We searched for the thickness of a film with (100) faces that gave BSbO4 (I-4) a minimum direct gap of 3.479 eV, within 0.040 eV. The calculations used rSCAN in VASP. Before these calculations, the structures were relaxed with r2SCAN. Runs were possible only at 4.8, 7.2, 9.6 and 12 Å.

The first run was at 9.6 Å. It gave 3.198 eV. The value lay below the target. One run could not tell us which way to move. At 12 Å, we got 3.086 eV. The direction was wrong. We tried 4.8 Å instead, on the opposite side. The value was 3.880 eV. One result at 4.8 Å was on one side and one at 9.6 Å on the other. We ran at 7.2 Å, between them, and got 3.464 eV. That fell within the tolerance. No further run was needed.